**Finding the pressure that gives ZrTaN2 (P3m1) a chosen change in volume per atom**

This search looks for the pressure that gives ZrTaN2 (P3m1) a change in volume per atom of -2.0 %. The tolerance is 0.2 %. Each run uses PBE in VASP. Settings are fixed in advance. They are 1.5, 3, 4.5 and 6 GPa, and runs are possible at these only.

The first run is at 1.5 GPa. It gives -0.8 %.

Run one sat at the edge of the available settings. It came out too high. The remaining candidates all lie on one side. Next is 3 GPa. Its value is -1.5 %.

A linear estimate from the last two runs points to about 4.1 GPa. The closest setting that can be used is 4.5 GPa. The result there is -2.3 %.

Settings 3 GPa and 4.5 GPa are adjacent. One result lies above -2.0 % and the other below. Neither falls within the tolerance. The search stops here. The nearest result is -2.3 %, from 4.5 GPa. A straight-line estimate for the target is about 3.9 GPa.